### Finding the share of O replaced by S that brings SrSnO3 (Imma) to a chosen gap between filled and empty levels

To find where the gap between filled and empty levels of SrSnO3 (Imma) comes to 3.0 eV, within 0.1 eV, we vary the share of O replaced by S and calculate each setting with HISS in the unnamed plane-wave code. We can compute the crystal only at 0, 2.78, 4.17 and 16.67 %.

A first calculation at 2.78 % yields 4.1 eV. Too high. To find the direction, we add a run at 16.67 % and obtain 3.0 eV. The value of 3.0 eV at 16.67 % meets the target, so we stop here, after two runs.